**Which of the crystals of space group Pm-3m that contain sulfur has the wanted transverse speed of sound**

Search over 9 crystals of space group Pm-3m that contain sulfur. Target transverse speed of sound: 3.4 km/s within 0.1 km/s. Each candidate is a separate MACE-MPA-0 calculation in MACE.

Earlier calculations give the mean nearest-neighbour distance for every candidate. These values are listed here.

| candidate | mean nearest-neighbour distance (Å) |
|---|---|
| Sn4Se3S | 3.00 |
| Li8Se3S | 2.55 |
| Sr4Te3S | 3.29 |
| Li8SeS3 | 2.51 |
| Ge4Te3S | 2.94 |
| LuSc3S4 | 2.63 |
| CdPb3S4 | 2.95 |
| MgPb3S4 | 2.94 |
| Mg3PbS4 | 2.74 |

The search relies on earlier results for crystals of space group Pm-3m that contain sulfur. In these, the transverse speed of sound is mostly lower where the mean nearest-neighbour distance is larger.

The search starts with Mg3PbS4, which gives 2.8 km/s.

Too low. So the next pick has a smaller mean nearest-neighbour distance. Li8Se3S, with 2.55 Å, gives 3.3 km/s.

This is the crystal the search was for. The search ends.